For Si3Sn (P-4m2), which shear strain between [001] and [100] gives a band gap of 0.285 eV within 0.005 eV? Calculations with SCAN in GPAW decide. Structural relaxation was done separately, with PBEsol. Only the settings 0, +1.2, +2.4 and +3.6 % are available for calculation.

Starting at +1.2 %: 0.376 eV.

Above the target, with no direction known from a single run. Run 2, at +3.6 %: 0.283 eV. That meets the target of 0.285 eV within the tolerance, so no further run is needed.